The share of S replaced by Se at which the lattice parameter a of Mg2TeS (P-6m2) equals 4.017 Å within 0.005 Å is sought. Calculations are carried out with PBE in VASP. No setting other than 0, 33.3, 66.7 and 100 % can be used in a run.

Starting at 0 %, the first result is 3.943 Å. Because the first run was placed at the end of the available range and its value was too low, the search is restricted to the settings on one side. The next run uses 66.7 %, and 4.016 Å is obtained. This result is accepted as within the tolerance, and the search is concluded.